To identify a crystal with an elastic constant C11 of 207.3 GPa (tolerance 9.0 GPa) among 12 crystals that contain gallium, PBEsol calculations were run in VASP 6.6.1 for one candidate at a time. Earlier calculations had given the mean nearest-neighbour distance of every candidate. These values are collected in the following table.

| candidate | structure | mean nearest-neighbour distance (Å) |
|---|---|---|
| GaIn2SbAs2 | I-4m2 | 2.60 |
| Ga2CO | P3m1 | 1.97 |
| V2GaC | R-3m | 2.17 |
| GaB2SbAs2 | I-4m2 | 2.21 |
| ScGa2InO6 | R3 | 1.97 |
| Ga4InAs5 | I-4m2 | 2.47 |
| GaN | zinc blende | 1.95 |
| GaCd2AgS4 | I-42m | 2.37 |
| GaInP2 | P3m1 | 2.41 |
| Al2GaInSb4 | R3m | 2.68 |
| AlGaTlP3 | P3m1 | 2.39 |
| ScAl2GaN4 | P-42m | 1.94 |

Earlier results for crystals that contain gallium showed that those with a larger mean nearest-neighbour distance mostly had a lower elastic constant C11. This guided the choice of candidates.

For Ga4InAs5, the first crystal calculated, the result was 124.3 GPa.

The value was below the target. A crystal with a smaller mean nearest-neighbour distance, GaB2SbAs2 at 2.21 Å, was calculated next and yielded 205.0 GPa.

This value agreed with the target of 207.3 GPa within the tolerance, and the crystal was taken as the one sought.